The aim is to find, among 9 crystals that contain barium, one with a formation energy of −1.225 eV/atom ± 0.100 eV/atom. Candidates are calculated one by one with PBEsol in Quantum ESPRESSO 7.5. Known values of the mean atomic mass for all candidates:

| candidate | mean atomic mass (u) |
|---|---|
| CsBaH3 (cubic perovskite) | 54.65 |
| BaAl2Si2O8 (P-3) | 28.88 |
| BaCaPb2O6 (P4/mmm) | 68.78 |
| BaCaTi2O6 (Cmcm) | 36.91 |
| BaZrTe3 (P6_3/mmc) | 122.27 |
| Ba2CdHgTe4 (Pmn2_1) | 137.26 |
| BaSi2 (I4_1/amd) | 64.50 |
| BaSrNiO3 (Imm2) | 55.27 |
| BaCuF3 (cubic perovskite) | 51.57 |

The choice is guided by earlier results for crystals that contain barium. In these, the formation energy is mostly higher where the mean atomic mass is higher.

1. The search begins with BaCuF3. The calculated formation energy is −2.501 eV/atom.
2. To bring the value up, a crystal with a higher mean atomic mass is chosen. This is BaCaPb2O6 (68.78 u), which gives −1.650 eV/atom.
3. Too low. Next is BaZrTe3, whose mean atomic mass is higher at 122.27 u. The result is −1.177 eV/atom.

This crystal is the one that was looked for.